# Biaxial strain in the (100) plane required for a target density in TiWO4 (Pmmm)

For TiWO4 (Pmmm), runs with PBEsol in VASP were used to locate the biaxial strain in the (100) plane that gives a density of 7.69 g/cm³ ± 0.02 g/cm³. Results exist for the settings -1.5, 0, +1.5 and +3 % only. Intermediate settings were not computed.

The search begins at 0 %, where the result is 7.57 g/cm³.

As stretching a crystal usually lowers its density, and the value obtained so far was too low, the search continued with -1.5 %. The result was 7.69 g/cm³. The search is complete. The setting -1.5 % gives 7.69 g/cm³, within the tolerance.